## Target maximum zone-centre phonon frequency without LO shift within crystals that contain indium

Calculations with MACE-MPA-0 in MACE 0.3.16, one candidate at a time, look for a maximum zone-centre phonon frequency without LO shift of 611.2 cm⁻¹ within 30.0 cm⁻¹ among 11 crystals that contain indium.

Below are the volumes per atom of all candidates, as calculated earlier.

<table>
<tr><th>candidate</th><th>structure</th><th>volume per atom (Å³)</th></tr>
<tr><td>YSc2InN4</td><td>Pmmm</td><td>12.70</td></tr>
<tr><td>AlIn5P6</td><td>Cm</td><td>25.59</td></tr>
<tr><td>InNi2</td><td>C2/m</td><td>14.15</td></tr>
<tr><td>TiInH2O4</td><td>Pm</td><td>9.74</td></tr>
<tr><td>ScIn2BN4</td><td>Cm</td><td>12.81</td></tr>
<tr><td>LiInSe2</td><td>P3m1</td><td>27.16</td></tr>
<tr><td>In3CoNi2</td><td>Cmmm</td><td>17.57</td></tr>
<tr><td>Sc2Hf2InN5</td><td>R-3m</td><td>13.52</td></tr>
<tr><td>Al3Ga2InSb6</td><td>Pm</td><td>30.83</td></tr>
<tr><td>InCu9SnSb</td><td>P4mm</td><td>14.54</td></tr>
<tr><td>GaIn3Pt2</td><td>P-4m2</td><td>21.65</td></tr>
</table>

Among crystals that contain indium, those with a larger volume per atom have mostly had a lower maximum zone-centre phonon frequency without LO shift in earlier results, which guides the search.

Starting with AlIn5P6: maximum zone-centre phonon frequency without LO shift 388.4 cm⁻¹.

Since the result falls short, the next pick has a smaller volume per atom: In3CoNi2 at 17.57 Å³, yielding 211.6 cm⁻¹.

Contrary to the rule of thumb, In3CoNi2 moved the result away from the target. Something besides volume per atom matters here. The search goes on. Since the target is undershot, the next candidate is InNi2, whose volume per atom is smaller at 14.15 Å³, and it returns 213.7 cm⁻¹.

Since the target is undershot, the next candidate is TiInH2O4, whose volume per atom is smaller at 9.74 Å³, and it returns 2962.6 cm⁻¹.

Linear estimate for volume per atom: about 13.51 Å³. Next Sc2Hf2InN5, the nearest remaining at 13.52 Å³: 595.4 cm⁻¹.

Match found after five runs: this crystal meets 611.2 cm⁻¹ within tolerance.